The problem is to find which of 11 single layers has an ionisation energy of 6.0 eV, within 0.2 eV. The ionisation energy is calculated with HSE06 in Quantum ESPRESSO, for one candidate at a time. It should be mentioned that the crystal structures had been relaxed with r2SCAN before these values were calculated. We begin from the values of band gap found in earlier calculations, which are given for each candidate in the table.

| candidate | band gap (eV) |
|---|---|
| CaH2O2 | 5.16 |
| HfS3 | 1.84 |
| ZnCoBr4 | 3.09 |
| NiH2O2 | 2.95 |
| YCl3 | 6.46 |
| ZrBr2 | 1.15 |
| CdH2O2 | 3.70 |
| HfBr2 | 1.39 |
| FeCl3 | 3.08 |
| CdI2 | 3.46 |
| ZrS3 | 2.07 |

For single layers, earlier results indicate that the ionisation energy is mostly higher where the band gap is larger. The choice of candidate is guided accordingly. For CdH2O2, the first candidate, the ionisation energy is found to be 5.4 eV. Since the value is too low, the next candidate should have a larger band gap. We choose CaH2O2 (5.16 eV), which gives 6.0 eV. This crystal is therefore the one sought, and the search ends here.